One at a time, candidates from 11 crystals of two elements are calculated with r2SCAN in the unnamed code until one shows a phonon-limited resistivity at 300 K of 22 μΩ cm, within 1 μΩ cm. From earlier calculations, the Drude plasma energies of the candidates are as follows.

| candidate | structure | Drude plasma energy (eV) |
|---|---|---|
| Hf4O | Pm-3m | 4.6 |
| Pt3Rh | P4/mmm | 7.5 |
| Zr3C2 | R-3m | 3.2 |
| TaRu3 | Cu3Au type | 8.0 |
| NiSn | NiAs type | 7.1 |
| Ru3Si2 | P-3m1 | 6.2 |
| InPd5 | R32 | 4.8 |
| NbMo3 | Immm | 7.6 |
| AlAg | R-3m | 8.0 |
| LiAg | WC type | 7.7 |
| MgB2 | P6/mmm | 7.1 |

The choice of candidates rests on earlier results for crystals of two elements: in these, a higher Drude plasma energy usually comes with a lower phonon-limited resistivity at 300 K.

The calculation for the first candidate, MgB2, yields 7 μΩ cm. Too low a result calls for a lower Drude plasma energy. The choice falls on Hf4O, whose Drude plasma energy is 4.6 eV, and it gives 22 μΩ cm. Hf4O meets the target with 22 μΩ cm, after two runs.